### C (P6_3/mmc): biaxial strain in the (0001) plane required for a given volume per atom

At which biaxial strain in the (0001) plane does the volume per atom of C (P6_3/mmc) come to 9.20 Å³, within 0.04 Å³? This is determined by calculations with r2SCAN+rVV10 in VASP. Runs can only be made at the following settings: -1.2, 0, +1.2 and +2.4 %.

A first run at 0 % gives a value of 8.72 Å³. Status: the value is too low. It is known that stretching a crystal usually gives it more volume. Setting +1.2 % lies on the side this indicates, and its result is 8.96 Å³.

A straight line through the last two runs reaches the target at about +2.4 %. The nearest available setting, +2.4 %, gives 9.20 Å³. The search ends here, since the result is close enough to the target. Total: three runs.